Using PBEsol in FLEUR MaX-R8.1, we search for the biaxial strain in its plane that gives InSe (single layer) a band gap of 1.678 eV, within 0.005 eV. All structures used here had first been relaxed with LDA. Calculations were possible only at 0, +1, +2 and +3 %.

We start at 0 %, which gives 1.747 eV. With the first run at an extreme setting and its value too high, every remaining setting lies on one side of it. Of these, we take +2 % next, and it gives 1.676 eV. Since the result now agrees with the target within the tolerance, no further runs are needed.